# Selecting among crystals that contain lanthanum by formation energy

Goal: a formation energy of −2.4585 eV/atom, within 0.0900 eV/atom, among 12 crystals that contain lanthanum. Candidates are run singly with RPA@r2SCAN in VASP 6.6.1. Before the calculations, each structure was relaxed with r2SCAN.

The candidates, with their known mean atomic mass:

```
candidate,structure,mean atomic mass (u)
LaN,P6_3/mmc,76
LaAlO3,R-3c,43
LaAgO2,R-3m,70
La2ScAlO6,R-3,45
LaAl2BiO6,P-3m1,50
La2MgTiO6,R-3,45
LaAuO3,cubic perovskite,77
La2AlInO6,R-3,52
LaAlO3,cubic perovskite,43
LaAgO3,cubic perovskite,59
La2HS2F,P-6m2,60
LaScAl2O6,P-3m1,33
```

For crystals that contain lanthanum, earlier results link a higher mean atomic mass to a higher formation energy in most cases. This trend guides which candidate comes next.

The search starts with LaAgO3: formation energy is −1.5580 eV/atom. LaAlO3 (R-3c) follows, chosen for its lower mean atomic mass of 43 u. Result: −3.6407 eV/atom. A straight-line estimate gives a mean atomic mass of about 52 u. Of the remaining candidates, La2AlInO6 at 52 u is nearest. Result: −3.1612 eV/atom. The results and the guiding rule place the required mean atomic mass between 52 u and 59 u, for a target of −2.4585 eV/atom. No remaining candidate has a mean atomic mass in that range, so the search ends here. The nearest value obtained was −3.1612 eV/atom, for La2AlInO6.